# GaCuSe2 (P4/mmm): volume per atom against share of Se replaced by S

Target: a volume per atom of 18.8 Å³ for GaCuSe2 (P4/mmm), within 0.1 Å³. The share of Se replaced by S is varied in SevenNet-0 runs with SevenNet. The only available settings are 0, 25, 50, 75 and 100 %.

The first run, at 100 %, gives 16.3 Å³. The opening run took the outermost setting and fell short of the target. This leaves a single direction open. Moving to 75 % gives 17.1 Å³. From the last two runs, a straight line points to about 22 %. Running at the nearest setting, 25 %, gives 18.2 Å³. Moving further in the same direction, to 0 %, gives 18.8 Å³. This meets the target of 18.8 Å³ within tolerance, and no further runs are needed.